The aim is to find, among 11 films that contain cobalt, a crystal whose density of states near the Fermi level is 1.3 states/eV per atom to within 0.1 states/eV per atom. Each candidate is calculated in turn with PBE using Quantum ESPRESSO.

For each candidate, the mean nearest-neighbour distance is known from previous calculations and is shown below.

| candidate | crystal structure | film | mean nearest-neighbour distance (Å) |
|---|---|---|---|
| AlCo2Ru2(001) | – | 7 Å, Co at the surface | 2.53 |
| CoRh(11-20) | WC type | 6.6 Å | 2.48 |
| CoNi3Si4(100) | P2_1/m | 7.7 Å | 2.29 |
| Co2Pd(11-20) | CdI2 type | 6.6 Å | 2.42 |
| GaCo(110) | CsCl type | 16.3 Å | 2.46 |
| MnCoPd2(110) | Pmmm | 8.9 Å | 2.57 |
| ZnCo(10-10) | P6/mmm | 7.1 Å | 2.45 |
| CoTe2(010) | Pnnm | 9.4 Å | 2.52 |
| ZrHfCo4Si4(010) | C2/m | 3.7 Å | 2.32 |
| Co3W(111) | Cu3Au type | 8.3 Å | 2.44 |
| CoAuGe2(100) | Pmn2_1 | 3.6 Å | 2.36 |

For films that contain cobalt, earlier results show that the density of states near the Fermi level is mostly higher where the mean nearest-neighbour distance is larger, so the search follows that trend.

For the first candidate, Co3W(111), the calculated density of states near the Fermi level is 1.0 states/eV per atom. As the result lies below the target, the search continues with AlCo2Ru2(001), where the mean nearest-neighbour distance is larger at 2.53 Å, and obtains 1.5 states/eV per atom. Drawing a straight line through the two most recent results suggests a mean nearest-neighbour distance near 2.49 Å, so the next candidate is CoRh(11-20), with 2.48 Å, which yields 1.3 states/eV per atom. That matches the target of 1.3 states/eV per atom, and the search ends after three runs.